### A screen of crystals that contain zinc for a desired volume per atom

This section seeks, among 12 crystals that contain zinc, a crystal whose volume per atom equals 17.2 Å³ to within 0.8 Å³, with each candidate calculated in turn using PBE as implemented in VASP. The mean atomic mass of each candidate is already known and is listed in the table below.

| candidate | mean atomic mass (u) |
|---|---|
| ZnBi3 (P6_3/mmc) | 173 |
| ZnInP (P1) | 70 |
| Zn4Te3O (I-43m) | 83 |
| MgZnTe2 (P-4m2) | 86 |
| Zn4F3 (Im-3m) | 46 |
| Zn2O (CdI2 type) | 49 |
| Zn3Cu (Im-3m) | 65 |
| Mg5ZnO6 (C2) | 24 |
| Zn3SeS2 (P3m1) | 57 |
| MgZn2O3 (P6mm) | 34 |
| Sr3NbZn (Pm-3m) | 84 |
| Zn3Bi2 (Pm-3m) | 123 |

Previous results for crystals that contain zinc suggest a common trend: where the mean atomic mass is higher, the volume per atom is mostly larger as well, and the search draws on this. The first crystal calculated is MgZnTe2, which gives 32.0 Å³. Since this is too high, a crystal with a lower mean atomic mass is taken next: MgZn2O3, with a mean atomic mass of 34 u, which gives 17.6 Å³. The search therefore ends with this crystal, which matches the target of 17.2 Å³ after two runs.